The question is which of 10 films that contain lithium reaches a surface energy of 0.32 J/m², give or take 0.02 J/m². Each candidate gets its own SevenNet-l3i5 calculation in SevenNet 0.13.0. Earlier calculations give us the mean nearest-neighbour distance for each candidate, listed here:

| candidate | crystal structure | film | mean nearest-neighbour distance (Å) |
|---|---|---|---|
| KNaLi2Te2(110) | Pmma | 7.0 Å | 2.911 |
| LiFeAs(100) | P4/nmm | 7.6 Å | 2.447 |
| NaLiGa2Te4(100) | I-4 | 13.5 Å | 2.679 |
| Li3Zn2SbO6(010) | C2/m | 9.2 Å | 2.025 |
| LiInO2(001) | I4_1/amd | 4.6 Å | 2.189 |
| Li2SiO3(110) | Cmc2_1 | 9.3 Å | 1.715 |
| LiCu2P2(100) | I4/mmm | 7.8 Å | 2.308 |
| LiGaAg2(110) | Heusler | 4.5 Å | 2.782 |
| Li2Mg(100) | Cmcm | 9.8 Å | 2.837 |
| LiGeBO4(100) | I-4 | 6.8 Å | 1.591 |

So to pick the next candidate, we lean on what earlier results show for films that contain lithium: those with a larger mean nearest-neighbour distance mostly have a lower surface energy.

Starting with Li2SiO3(110), the result is 0.91 J/m². Since the result is above the target, we pick LiFeAs(100) with its larger mean nearest-neighbour distance of 2.447 Å. That gives 0.84 J/m². The value being too high, the search turns to KNaLi2Te2(110), which has a larger mean nearest-neighbour distance (2.911 Å). Its calculated value is 0.31 J/m². That matches the target of 0.32 J/m² within the tolerance, so this crystal is the one we wanted.